### Searching among crystals that contain gallium for a given band gap

Candidates from a set of 11 crystals that contain gallium are calculated in turn, with PBE in VASP 6.6.1, until one has a band gap within 0.100 eV of 1.156 eV.

For each candidate, the mean nearest-neighbour distance is already available from previous calculations.

| candidate | structure | mean nearest-neighbour distance (Å) |
|---|---|---|
| GaInP6O18 | P1 | 1.5645 |
| GaIn3AsP3 | Cm | 2.5038 |
| GaCu6Sn | P-3m1 | 2.6031 |
| GaInSbP | P222_1 | 2.5586 |
| NbGaO4 | Pmc2_1 | 1.9428 |
| Ga2In4AsP5 | Pm | 2.4821 |
| GaB3P4 | P-43m | 2.0568 |
| Al2Ga3Sb3AsP | Cm | 2.5164 |
| Ga4AsP3 | Amm2 | 2.3949 |
| Sc3GaIn2N6 | R3 | 2.0657 |
| Ga2Fe | P4/mmm | 2.5536 |

Among crystals that contain gallium, a larger mean nearest-neighbour distance has mostly gone with a smaller band gap in earlier results. The choice of candidates follows this.

Al2Ga3Sb3AsP is calculated first and gives a band gap of 0.208 eV. This is too low, so a crystal with a smaller mean nearest-neighbour distance is next: Ga2In4AsP5, with 2.4821 Å. It gives 0.324 eV. To raise the value, a candidate with a smaller mean nearest-neighbour distance is taken: Ga4AsP3, at 2.3949 Å. The result is 1.098 eV. The result matches the target of 1.156 eV within the tolerance. This crystal is the one looked for.